Calculations with r2SCAN+rVV10 in VASP 6.6.1 are used to determine the pressure at which AlBN2 (Amm2) reaches a band gap of 3.200 eV, allowing a deviation of 0.006 eV. Before these calculations were carried out, the crystal structures had been relaxed with a different method, PBE+D3(BJ). Calculations are available only at 0, 2, 4 and 6 GPa, so the answer can be given only in terms of these settings.

The search begins at 0 GPa, where the calculation yields 3.086 eV. With the first run at one end of the range producing a value that was too low, only settings lying on one side were left to examine. Of these, 4 GPa came next, and the result was 3.151 eV. A linear estimate from the two latest runs gives about 7.0 GPa for the target, and the nearest available setting, 6 GPa, produces 3.197 eV. Since this agrees with the target of 3.200 eV within the tolerance, no further runs are needed.

The runs described above are collected in the table below, in the order in which they were carried out.

| pressure (GPa) | band gap (eV) |
|---|---|
| 0 | 3.086 |
| 4 | 3.151 |
| 6 | 3.197 |